## Required pressure for a target lattice parameter c in ZrSiC2 (R3m)

Task: find the pressure at which the lattice parameter c of ZrSiC2 (R3m) reaches 65.95 Å, within 0.04 Å. Calculations use MACE-MPA-0+D3(BJ) in MACE. We can run at 0, 2.5, 5 and 7.5 GPa and at no other setting.

The first run is at 0 GPa. It gives 66.57 Å.

It is known that pressure usually shortens the lattice parameters. The value is too high, so 5 GPa is the next setting. It gives 65.95 Å.

The target was 65.95 Å. This result is within the tolerance, so the search stops.